### Searching crystals of three elements for a target minimum direct gap

Candidates from a set of 11 crystals of three elements are calculated one at a time with revPBE in GPAW 26.7.0, until one shows a minimum direct gap of 1.329 eV within 0.100 eV. We use crystal structures that were previously relaxed with PBEsol. The table collects the mean atomic mass of the candidates, which we know before starting.

| candidate | structure | mean atomic mass (u) |
|---|---|---|
| AlIn3N4 | Pm | 53 |
| ScIn3N4 | Pm | 56 |
| ZnIn2S4 | spinel | 60 |
| HfTi2O6 | I4/mmm | 41 |
| La3YO6 | P3m1 | 60 |
| Pb3SeS2 | P-3m1 | 127 |
| AlInO3 | R3c | 38 |
| ScBiO3 | cubic perovskite | 60 |
| SiGeO4 | I4_1md | 27 |
| ScAlO3 | R3c | 24 |
| Mg3Ti2O7 | Cmc2_1 | 23 |

In earlier results for crystals of three elements, the minimum direct gap is mostly smaller where the mean atomic mass is higher. This guides which candidate we examine next.

A first calculation for SiGeO4 gives 2.888 eV.

The value exceeds the target, and we choose ScIn3N4, whose mean atomic mass is higher at 56 u. It gives 0.806 eV.

A linear estimate from the last two points suggests a mean atomic mass near 49 u. The closest remaining candidate is AlIn3N4, at 53 u, giving 0.436 eV.

Contrary to the rule of thumb, AlIn3N4 lands further from the target, which shows that mean atomic mass is not all that counts. The search goes on. To bring the value up, we select AlInO3, whose mean atomic mass of 38 u is lower, and obtain 2.554 eV.

The last two results place the target at a mean atomic mass of about 47 u on a straight line. Nearest among the remaining crystals is HfTi2O6 (41 u), which gave 1.375 eV.

This crystal meets the requirement, and no further candidates need checking.